At which biaxial strain in the (001) plane does TiMnPb2O6 (P4/mmm) have a strain normal to the plane of 1.752 %? Tolerance 0.200 %. Runs use MACE-MPA-0 in MACE. Settings are limited to -2, -1, +1 and +2 %. Other values cannot be run.

First run at +2 %: -1.482 %. +1 % is next, because a crystal that is stretched in a plane usually gets thinner across it and the value so far is too low. It gives -0.773 %. By a straight line through the last two points, the target lies at about -2.6 %. The run at -2 %, the closest setting available, gives 1.760 %. Close enough to 1.752 %. Search done after three runs.